### Minimum direct gap of Ga4As3P (R3m) as a function of biaxial strain in the (0001) plane

For Ga4As3P (R3m), the biaxial strain in the (0001) plane is varied until the minimum direct gap lies within 0.01 eV of 0.93 eV. The minimum direct gap at each setting is calculated with r2SCAN+D4 in the unnamed code. The structures had been relaxed with PBE before these calculations. Runs are available only at -0.5, 0, +0.5 and +1 %.

The first run, at +1 %, gives 0.78 eV. The starting run, at the edge of the range, returned a value below the target. This leaves settings on a single side. The run with 0 % follows and yields 0.89 eV. A straight line through the last two runs reaches the target at about -0.36 %. The nearest available setting, -0.5 %, gives 0.93 eV. This meets the target of 0.93 eV within the allowed deviation. No further runs are needed.